The aim was a lattice parameter a of 4.160 Å for BiSb3Te3Se3 (R3m), within 0.007 Å, by adjusting the pressure. All runs were rev-vdW-DF2 calculations in VASP 6.6.1. The set-up only allows runs at 0, 1.5, 3, 4.5 and 6 GPa, so I can't check any intermediate values.

The first run, at 0 GPa, gave 4.212 Å. Because pressure usually shortens the lattice parameters, a value that is too high tells you which side of the range to search. I therefore went to 3 GPa and got 4.142 Å.

The runs at 0 GPa and 3 GPa lie on either side of the target. A run at 1.5 GPa, between the two, gave 4.176 Å. None of the available settings gets within the tolerance. The target of 4.160 Å sits between the results for 1.5 GPa and 3 GPa, adjacent settings, and the better of them is 1.5 GPa with 4.176 Å. A linear interpolation suggests the target would be reached at about 2.2 GPa.